# A worked example: strain along [010] under uniaxial stress and the uniaxial stress of GeS (Pnma)

Here we search for one setting. What strain along [010] under uniaxial stress brings the uniaxial stress of GeS (Pnma) to 0.6 GPa? We accept any result within 0.1 GPa. The runs use Quantum ESPRESSO with rev-vdW-DF2. Keep in mind that we cannot pick any setting we like. Runs exist for -2, -1, +1 and +2 % and nothing else.

Run one, at −1 %, gives −0.5 GPa.

Physics tells us that more stretching needs more tensile stress. The value is too low, so we step to +1 %. The result is 0.5 GPa.

The result lies within the tolerance. The search is over after two runs.